The question is at which strain along [010] under uniaxial stress the transverse strain of Ni3PtSi4 (Cmc2_1) reaches -0.50 %, within 0.05 %. We answer it with PBE calculations in VASP 6.6.1. The settings we can actually compute are -1.6, -0.8, +0.8 and +1.6 %, and no others.

We start at -0.8 % and get 0.26 %. We are too high at the moment. We know that a crystal that is stretched in one direction usually shrinks across it. That points to +0.8 %, which gives -0.25 %. The linear estimate from the last two runs is about +1.58 %. The nearest setting we can use is +1.6 %: -0.49 %. That is within the tolerance, so the search stops here.

The table below lists every run described above, in the order they were made.

| strain (%) | transverse strain (%) |
|---|---|
| -0.8 | 0.26 |
| 0.8 | -0.25 |
| 1.6 | -0.49 |